For ZnCd2TeSe2 (Cm), the share of Se replaced by S is varied until the mean nearest-neighbour distance reaches 2.5189 Å within 0.0050 Å. All runs use r2SCAN in the unnamed code. Calculations can be performed at 0, 37.5, 62.5, 87.5 and 100 % only.

At 37.5 %, the first run yields 2.5371 Å. The value is above the target, and the direction is not yet known. A second run is made at 87.5 %, giving 2.5052 Å.

The linear estimate from the last two runs is about 66 %. The run at 62.5 %, the closest available setting, gives 2.5183 Å. The target of 2.5189 Å is met within the tolerance after three runs.

The complete sequence of runs, as performed, is given in the table that follows.

| share replaced (%) | mean nearest-neighbour distance (Å) |
|---|---|
| 37.5 | 2.5371 |
| 87.5 | 2.5052 |
| 62.5 | 2.5183 |